**Selecting from crystals that contain sodium by band gap**

Which of 11 crystals that contain sodium has a band gap of 1.257 eV, within 0.100 eV? The band gap is calculated for one candidate at a time with PBEsol in GPAW.

For each candidate, the mean nearest-neighbour distance from earlier calculations is given in the table below.

| candidate | structure | mean nearest-neighbour distance (Å) |
|---|---|---|
| K3Na3Cu6As4 | Cm | 2.6796 |
| Na2PdBr3Cl | Amm2 | 2.5419 |
| NaAgB2Te4 | I422 | 2.4614 |
| Na3In | I4/mmm | 3.4097 |
| NaAgO | I4/mmm | 2.1426 |
| NaNO2 | Imm2 | 1.5620 |
| RbNa | CsCl type | 4.2374 |
| NaLiHgTe2 | P-4m2 | 2.8951 |
| RbNaTa2O6 | P4/mmm | 2.1488 |
| Na2Li2SeS | R3m | 2.6869 |
| NaAuSe | P6_3/mmc | 2.7787 |

Among crystals that contain sodium, a larger mean nearest-neighbour distance has mostly gone together with a smaller band gap in earlier results, and the choice of candidates is guided by this.

A first calculation for Na3In yields 0.000 eV. The value falls short of the target, so we turn to a smaller mean nearest-neighbour distance and calculate Na2PdBr3Cl (2.5419 Å), which yields 0.731 eV. From the last two results, a linear estimate suggests a mean nearest-neighbour distance of about 1.9175 Å. We therefore calculate NaAgO, whose mean nearest-neighbour distance of 2.1426 Å is the closest left, and obtain 1.305 eV. This value agrees with the target of 1.257 eV within the tolerance, so this crystal is the one looked for.